A density of 11.56 g/cm³, to within 0.50 g/cm³, is sought among 11 crystals of two elements. Each candidate in turn is calculated with r2SCAN in GPAW 26.7.0.

Each candidate is listed below together with its mean atomic mass, which is already known.

| candidate | structure | mean atomic mass (u) |
|---|---|---|
| Cu7Au | P-6m2 | 80.22 |
| PtRu | P4/mmm | 148.07 |
| PtIr | R-3m | 193.65 |
| PdO | rock salt | 61.21 |
| PtW2 | fluorite | 187.59 |
| AlAu | Cmmm | 111.98 |
| TiAg | WC type | 77.87 |
| GaW3 | Pm-3n | 155.31 |
| BaS | NiAs type | 84.70 |
| SiO2 | P6_422 | 20.03 |
| BaS | rock salt | 84.70 |

The choice is guided by earlier results for crystals of two elements: within that group, those with a higher mean atomic mass mostly show a higher density.

The first candidate is TiAg, with a density of 7.61 g/cm³. That falls short, so the next candidate is AlAu, with a higher mean atomic mass of 111.98 u. The calculation gives 10.88 g/cm³. This is too low, so the next candidate has a higher mean atomic mass: PtRu, with 148.07 u. It gives 17.04 g/cm³. The search was closed after three runs without a match. On the results so far and the rule guiding the search, the crystal sought should have a mean atomic mass between 111.98 u and 148.07 u, yet none of the untried candidates falls within that interval. The closest value found was that of AlAu, at 10.88 g/cm³.